The biaxial strain in the (100) plane at which the density of Zr2Sn2Se7S (Cm) reaches 5.86 g/cm³, within 0.01 g/cm³, was sought by calculations at the PBE+D3(BJ) level with VASP. Calculations can be performed only at the following settings: -4.5, -3, -1.5 and 0 %.

A first calculation was made at 0 %, yielding 5.59 g/cm³. So far the result is too low. It is known that stretching a crystal usually lowers its density. Accordingly, -3 % is chosen as the next setting, and 5.74 g/cm³ is obtained. A straight line through the last two runs reaches the target at about -5.4 %. The nearest available setting, -4.5 %, was used next and gave 5.87 g/cm³. The tolerance is met, and the search is concluded with three runs in total.

In the table below, each run described above is given in the order of execution.

\begin{tabular}{lr}
\hline
strain (\%) & density (g/cm³) \\
\hline
0 & 5.59 \\
-3 & 5.74 \\
-4.5 & 5.87 \\
\hline
\end{tabular}